Calculations with r2SCAN in the unnamed code were used to find, among 11 crystals that contain magnesium, one whose band gap is 1.167 eV, within 0.090 eV. One candidate was calculated at a time. Structural relaxation had been carried out beforehand with PBE.

Below, each candidate is given with its mean atomic mass, which was known in advance.

\begin{tabular}{lrr}
\hline
candidate & structure & mean atomic mass (u) \\
\hline
MgZnCdHgSe4 & Aem2 & 89.8 \\
La3Mg3Ga2Tl & P-6 & 92.6 \\
Mg3CdGe4O8 & Pm & 37.7 \\
MgZnSnO4 & Pmc2\_1 & 38.9 \\
Mg2TiGeO6 & R3 & 26.5 \\
Mg4HgO5 & R-3m & 37.8 \\
Mg4Bi2O9 & P-3c1 & 43.9 \\
Li2MgMn3O8 & R-3m & 23.6 \\
Mg2Zn3SnSe3S3 & P31m & 58.0 \\
Sr2MgMoO6 & Fm-3m & 39.1 \\
GdMgHgPt & F-43m & 144.3 \\
\hline
\end{tabular}

The candidates were chosen with the help of earlier results for crystals that contain magnesium, in which a higher mean atomic mass mostly goes together with a smaller band gap.

The first calculation was done for Sr2MgMoO6 and gave a band gap of 2.357 eV.

To bring the result down, MgZnCdHgSe4 was taken next, as its mean atomic mass of 89.8 u is higher. It gave 1.070 eV.

Too low, so the search moved to a lower mean atomic mass, choosing Mg2Zn3SnSe3S3 at 58.0 u. It gave 1.153 eV.

This lies within the tolerance, and the search was stopped after three runs, with this crystal as the result.